Finding the right biaxial strain in the (110) plane for a chosen lattice thermal conductivity at 300 K in BN (zinc blende)

At which biaxial strain in the (110) plane does the lattice thermal conductivity at 300 K of BN (zinc blende) reach 785.46 W/(m K), give or take 10.00 W/(m K)? Calculations with PBEsol in Quantum ESPRESSO can answer that. Runs are possible at 0, +1, +2 and +3 %, and at no other settings.

The first run, at 0 %, gives 871.28 W/(m K). The opening run sat at one end of the range of settings, and its value was too high. With only one direction left to explore, we move to +1 %, which produces 791.90 W/(m K). That is close enough, and the search ends.